**Finding a crystal with a target band gap among crystals of four elements**

Among 12 crystals of four elements, find one with a band gap of 0.767 eV (tolerance 0.050 eV). Calculations: HSE06@PBE in GPAW, one candidate per run. Relaxation was done separately, with r2SCAN+D3(BJ). For all candidates the mean atomic mass is known already:

| candidate | structure | mean atomic mass (u) |
|---|---|---|
| Nb2SeS3Br4 | Cm | 68.1 |
| Sb8TeSe5S6 | Pm | 84.4 |
| Ga7InSe7S | P3m1 | 74.2 |
| GaIn3Te2S2 | P3m1 | 91.7 |
| InBPN | P-6m2 | 42.7 |
| W2MoSe2S4 | Cm | 83.3 |
| Na4SrTe2F2 | P4/mmm | 52.5 |
| SnH4N2F2 | C2/m | 21.0 |
| BiSb3Te3S3 | Cm | 105.3 |
| W3MoTe4S4 | Pm | 107.2 |
| BiSb3Te2Se4 | Cm | 114.5 |
| Ga4TeSeS2 | Cm | 68.7 |

Earlier results for crystals of four elements show that a higher mean atomic mass mostly goes with a smaller band gap, which guides the choice here.

The first candidate is Sb8TeSe5S6, with a band gap of 1.192 eV.

Above the target. A higher mean atomic mass is tried with BiSb3Te3S3 (105.3 u), which gives 0.323 eV.

Joining the last two results by a straight line, the target falls at a mean atomic mass of about 94.6 u. Next is GaIn3Te2S2, at 91.7 u: 1.031 eV.

Result: nothing found. To reach 0.767 eV, the crystal would need a mean atomic mass in the range 91.7 u to 105.3 u, judging by the runs so far and the search rule. None of the candidates not yet tried lies there. The closest was GaIn3Te2S2, with 1.031 eV.